Finding the pressure that gives TaAlO4 (P-4m2) a chosen minimum direct gap

Calculations with G0W0@PBE in ABINIT 10.8.3 are used to find out at which pressure the minimum direct gap of TaAlO4 (P-4m2) equals 4.750 eV, within 0.010 eV. A relaxation with PBE preceded these calculations and provided the crystal structures. Only the following settings are available for runs: 0, 4, 8, 12 and 16 GPa.

We begin at 16 GPa and obtain 4.820 eV. The result at the extreme setting exceeds the target, which leaves settings on a single side. Of these, 8 GPa is the next to run, and it returns 4.720 eV.

A straight line through the last two runs reaches the target at about 10.4 GPa. The nearest available setting is 12 GPa, which gives 4.774 eV. We are left with two neighbouring settings, 8 GPa and 12 GPa, whose results bracket the target of 4.750 eV without either falling within the tolerance. The closer result belongs to 12 GPa: 4.774 eV. A straight line through both results meets the target at about 10.2 GPa.

It helps to see all the runs together. The table gives them in the order in which they were done.

| pressure (GPa) | minimum direct gap (eV) |
|---|---|
| 16 | 4.820 |
| 8 | 4.720 |
| 12 | 4.774 |